### Looking for the biaxial strain in the (010) plane that gives Hg2SeS (Cm) the wanted volume per atom

Looking for the biaxial strain in the (010) plane that puts the volume per atom of Hg2SeS (Cm) at 26.79 Å³ to within 0.03 Å³, using Stillinger-Weber calculations in LAMMPS. The available settings are limited to 0, +0.8, +1.6 and +2.4 %, and the answer must be sought among these.

Starting point +2.4 %, result 27.22 Å³. With the value too high and knowing that stretching a crystal usually gives it more volume, we step over to +1.6 %. That run gives 27.01 Å³.

From a straight line through the two latest results, the target should be near +0.76 %. At +0.8 %, the closest option, the result is 26.79 Å³. That matches 26.79 Å³ within the tolerance. Search finished.

Below is the full list of runs described above, kept in run order.

| strain (%) | volume per atom (Å³) |
|---|---|
| 2.4 | 27.22 |
| 1.6 | 27.01 |
| 0.8 | 26.79 |